The aim is to find, among 11 films that contain titanium, one with an electron affinity of 4.63 eV, within a tolerance of 0.20 eV. The calculations use r2SCAN+rVV10 in the unnamed plane-wave code and are done one candidate at a time.

Earlier calculations give the band gap for every candidate, as shown in the following table.

| candidate | crystal structure | film | band gap (eV) |
|---|---|---|---|
| KLaTi2O6(100) | I-42m | 8.2 Å | 2.720 |
| TiO2(110) | Pbcn | 10.5 Å | 3.038 |
| KLaTiO4(100) | P4/nmm | 7.6 Å | 3.390 |
| ZrTiO4(100) | Pmma | 5.8 Å | 2.642 |
| HfTiO4(100) | C2/m | 10.3 Å | 2.721 |
| MgTiO3(0001) | R-3 | 13.9 Å | 4.028 |
| Cs2TiBr3Cl3(11-20) | R3m | 3.7 Å | 2.261 |
| TiNiGe(110) | half-Heusler | 7.9 Å | 0.174 |
| TiGeO4(100) | Cmmm | 12.8 Å | 1.990 |
| Ti3Pb2O8(110) | C2/m | 16.0 Å | 2.289 |
| ZrTi3O8(100) | Cmmm | 9.9 Å | 1.917 |

The choice is guided by what earlier results show for films that contain titanium: where the band gap is larger, the electron affinity is mostly smaller.

1. First we calculate ZrTiO4(100), which gives 4.06 eV.
2. The value lies below the target. The next candidate, Cs2TiBr3Cl3(11-20), has a smaller band gap of 2.261 eV and yields 4.49 eV.

So this is the crystal that was looked for, and no further candidates need to be checked.